Calculations with r2SCAN, run in VASP, are used to find the biaxial strain in the (0001) plane at which Cd2TeSe (R3m) has a band gap of 0.42 eV to within 0.01 eV. The geometries used were relaxed with PBE in advance. No settings other than -3, -1.5, 0, +1.5 and +3 % are available for calculation.

The search starts at 0 %, which gives 0.55 eV. The value is too high. With only one run the direction is unknown, so a second run follows at -1.5 %, giving 0.50 eV. A straight line through the last two runs reaches the target at about -3.9 %. The nearest available setting is -3 %, which gives 0.42 eV. This is within the tolerance, so the search ends.